Adjusting the density of ZnS (P6_3mc) by varying the biaxial strain in the (0001) plane

The question here is which biaxial strain in the (0001) plane gives ZnS (P6_3mc) a density of 4.137 g/cm³, to within 0.010 g/cm³. Calculations with r2SCAN, run in VASP 6.6.1, are used to answer it. Within this protocol, a run can be made at each of -1.5, 0, +1.5 and +3 %, and at no setting outside this list.

The first run, at +1.5 %, gives 4.048 g/cm³. So far the result is too low. It is known that stretching a crystal usually lowers its density. The search therefore continues with 0 %, and the calculation returns 4.137 g/cm³. The deviation from the target is now within the tolerance. The search therefore ends after two runs.